The task is to find, among 11 point defects in crystals that contain bismuth, a crystal whose change in volume per atom is -1.09 % within 0.10 %. Each candidate is calculated in turn with PBE+D3(BJ), using VASP.

From earlier calculations, the candidates have the following distances to the site's neighbours:

\begin{tabular}{lrrr}
\hline
candidate & crystal structure & defect & mean distance to neighbours (Å) \\
\hline
Bi2TeSe & P3m1 & Cl-doped, cell of 36 atoms & 3.002 \\
BiAsTe2Se & R3m & 25\% P & 2.827 \\
CuBiSCl2 & Cmcm & 25\% Sn & 2.986 \\
Bi5SbTe5Se4 & P3m1 & 25\% I & 3.209 \\
BiSb3Se6 & R3m & 4.17\% P & 2.720 \\
Sc2BiSbTe2Se4 & P1 & S-doped, cell of 30 atoms & 2.667 \\
BiSbSe3 & R3m & Pb-doped, cell of 35 atoms & 3.035 \\
Bi2Sb4Te9 & P-3m1 & 3.7\% As & 2.970 \\
Bi2Se3 & R-3m & 8.33\% Cl, −1\% biaxial strain in the (0001) plane & 2.904 \\
TaBiS4 & P-6m2 & Ge-doped, cell of 24 atoms & 2.448 \\
BiSbTe2Se & Pm & 12.5\% P & 2.694 \\
\hline
\end{tabular}

Earlier results for point defects in crystals that contain bismuth show that those with a larger distance to the site's neighbours mostly have a larger change in volume per atom. This guides the choice of the next candidate.

1. The first candidate is Ge-doped TaBiS4, with a change in volume per atom of -2.37 %.
2. This is too low, so the next candidate has a larger distance to the site's neighbours: S-doped Sc2BiSbTe2Se4, at 2.667 Å. It gives -1.04 %.

That meets the tolerance. The search ends here after two runs.